CsSnBrCl2 (P4/mmm): density against biaxial strain in the (001) plane

Question: at which biaxial strain in the (001) plane does the density of CsSnBrCl2 (P4/mmm) reach 3.588 g/cm³, within 0.009 g/cm³? We answer this with SCAN calculations in VASP. Only the settings 0, +1, +2 and +3 % are available for runs.

The first run, at +1 %, gives 3.643 g/cm³. The search stands at a value that is too high. It is known that stretching a crystal usually lowers its density. Following that, the next setting is +2 %. It gives 3.583 g/cm³. This value is close enough to the target of 3.588 g/cm³. The search took two runs. For exactly 3.588 g/cm³, interpolation gives a setting of about +1.92 %.